The search covers 10 crystals that contain vanadium for a density of states near the Fermi level of 0.49 states/eV per atom, within 0.02 states/eV per atom. Each candidate is run separately with PBE in CP2K.

The table lists the mean nearest-neighbour distance of each candidate, as known from earlier calculations.

```
candidate	mean nearest-neighbour distance (Å)
HfVCN (R3m)	2.1545
Ta3V3GaGe (R3)	2.5596
VNiPd (Imm2)	2.5806
Ta2VCN2 (P3m1)	2.1708
Nb3V3Ru2 (R3m)	2.6538
Ta2VCN2 (Amm2)	2.0168
HfNb2VN4 (P2/m)	2.1678
VW3CN3 (Cm)	1.9797
VWMoC (P3m1)	2.3353
ZrHfVN3 (Imm2)	2.0136
```

Earlier results for crystals that contain vanadium show that a larger mean nearest-neighbour distance mostly goes with a higher density of states near the Fermi level, which guides the choice.

Ta2VCN2 (Amm2) comes first. Its density of states near the Fermi level is 0.21 states/eV per atom.

Since the result falls short of the target, the next candidate is chosen with a larger mean nearest-neighbour distance. This is Ta2VCN2 (P3m1), with a mean nearest-neighbour distance of 2.1708 Å, and its calculation yields 0.49 states/eV per atom.

With this result the search has found its crystal, after two runs.